### Finding the strain along [001] under uniaxial stress that gives TaWTe8 (P422) a desired density

Suppose we need the density of TaWTe8 (P422) to be 7.698 g/cm³, within 0.006 g/cm³. Calculations with r2SCAN in the unnamed plane-wave code tell us which strain along [001] under uniaxial stress achieves this. Calculations are available only at the following settings: -1.5, -1, -0.5 and 0 %.

The search opens with a run at 0 %, which gives 7.656 g/cm³.

With the result too low, we can rely on a simple physical fact: stretching a crystal usually lowers its density. The setting that this suggests next is -0.5 %, and it gives 7.686 g/cm³.

Continuing in the same direction to -1 % gives 7.716 g/cm³, as the previous step had not gone far enough.

The search ends without a match. The target of 7.698 g/cm³ lies between the results for -1 % and -0.5 %, two neighbouring settings, yet neither is close enough. Of the two, -0.5 % comes nearest, with 7.686 g/cm³. Interpolating linearly between them places the target at roughly -0.70 %.